Target: a change in volume per atom of 0.5 %, within 0.1 %, among 9 bromine-doped crystals. Calculations run one candidate at a time, with PET-MAD-S 1.6+D3(BJ) in UPET.

Distance to the site's neighbours of each candidate, from earlier calculations:

```
candidate	crystal structure	defect	mean distance to neighbours (Å)
ZrSnSe3S	P3m1	Br-doped, −1% biaxial strain in the (0001) plane, cell of 24 atoms	2.8129
WMoSe2S2	R3m	Br-doped, cell of 24 atoms	2.5934
W2TeS3	P3m1	Br-doped, cell of 24 atoms	2.6095
Sn4SeS7	Cm	Br-doped, cell of 24 atoms	2.8437
Mo2TeSe3	P3m1	Br-doped, −3% biaxial strain in the (0001) plane, cell of 24 atoms	2.5783
Ga2SeS	P3m1	Br-doped, cell of 32 atoms	2.6145
SiS2	CdI2 type	Br-doped, cell of 54 atoms	2.6290
W3MoTe8	Pmm2	Br-doped, cell of 24 atoms	2.5730
LiCu3I4	P-43m	Br-doped, cell of 32 atoms	2.4903
```

For bromine-doped crystals, earlier calculations found a larger change in volume per atom mostly where the distance to the site's neighbours is larger. The next candidate is picked on that basis.

1. Br-doped W3MoTe8 is calculated first and gives -0.9 %.
2. That is below the target, so the next candidate should have a larger distance to the site's neighbours: Br-doped ZrSnSe3S, whose distance to the site's neighbours is 2.8129 Å. It gives 0.1 %.
3. Since the value is too low, Br-doped Sn4SeS7 is tried next for its larger distance to the site's neighbours of 2.8437 Å. It gives 1.4 %.

Nothing found after three runs. Going by the results and the search rule, the distance to the site's neighbours sought lies between 2.8129 Å and 2.8437 Å. No remaining candidate sits in that interval. The nearest result was that of Br-doped ZrSnSe3S, 0.1 %.